**Screening crystals of space group R-3m for a target maximum atomic spin moment**

Which of 13 crystals of space group R-3m has a maximum atomic spin moment of 2.271 μB, within 0.070 μB? To find out, the maximum atomic spin moment is calculated with optB88-vdW in SIESTA 5.4.2, one candidate at a time. Before these calculations, the crystal structures had been relaxed with a different method, PBE. Each candidate's density of states near the Fermi level has been calculated before, and those values are collected below.

| candidate | DOS within 0.2 eV of the Fermi level (states/eV per atom) |
|---|---|
| Lu2Al3Fe | 0.802 |
| NiPt | 1.524 |
| Sc2Al3Fe | 0.911 |
| Ni3Ir | 1.808 |
| Co3Cu3Sn2 | 1.091 |
| CoPt | 1.122 |
| FeAu4 | 0.602 |
| Y2Al3Fe | 0.864 |
| CoCu | 0.993 |
| La2Al3Fe | 0.872 |
| Co2Cu3 | 0.914 |
| Y4MgScFe2 | 1.641 |
| CoPd | 1.159 |

Among crystals of space group R-3m, the density of states near the Fermi level and the maximum atomic spin moment tend to move in opposite directions in earlier results, so a higher density of states near the Fermi level points to a smaller maximum atomic spin moment. This helps decide where to look. The first candidate is Co3Cu3Sn2, and its maximum atomic spin moment comes out at 1.565 μB. Since the value is below the target, the search moves to a crystal with a lower density of states near the Fermi level, namely FeAu4 (0.602 states/eV per atom), which gives 2.938 μB. Joining the last two results with a straight line points to a density of states near the Fermi level of about 0.840 states/eV per atom. Among those still untried, Y2Al3Fe (0.864 states/eV per atom) is nearest, and its result is 2.219 μB. That falls inside the tolerance, so this is the crystal the search set out to find.